We want to know the pressure at which H2C4SN (P2_1/c) has a density of 1.893 g/cm³, to within 0.020 g/cm³. The runs below were done with rVV10 in the unnamed plane-wave code. Keep in mind that runs exist for 0, 2, 4 and 6 GPa only.

At 0 GPa, the first run gives 1.737 g/cm³. The value so far is too low. Since pressure raises the density, the next run moves to 2 GPa, which gives 1.906 g/cm³. This is within the tolerance, so the search stops here. Interpolation between the runs places an exact 1.893 g/cm³ at about 1.85 GPa.